Reaching a target ionisation energy in InP (wurtzite) by adjusting the thickness of a film with (10-10) faces

Which thickness of a film with (10-10) faces gives InP (wurtzite) an ionisation energy of 5.603 eV, within 0.010 eV? Calculations with HSE06@PBE, carried out in GPAW, settle this. The atomic positions and cell shapes had been optimised with PBE in advance. Calculations are available only at 3.6, 7.3, 10.9 and 14.6 Å.

A first run at 14.6 Å gives 5.530 eV.

The first run used an extreme setting, and its value was too low. Only settings on one side therefore remain. The next run uses 7.3 Å. It gives 5.597 eV. This result is within the tolerance. No further run is needed.